At which biaxial strain in the (100) plane does the volume per atom of Cd2Hg2Te3S (Pm) come to 34.23 Å³, within 0.05 Å³? We answered this with PW91 calculations in SIESTA 5.4.2. Only -2.4, -1.2, 0, +1.2 and +2.4 % are available as settings for the runs.

We started at 0 %. This gives 33.84 Å³. The current result is too low. Because stretching a crystal usually gives it more volume, the search moved to +1.2 %, which gave 34.05 Å³.

A straight line through the last two runs reaches the target at about +2.2 %. The nearest available setting is +2.4 %, which gives 34.23 Å³. This is within the tolerance, and the search ends.

All runs described above are collected in the following table, in order.

```
strain (%)  volume per atom (Å³)
0                          33.84
1.2                        34.05
2.4                        34.23
```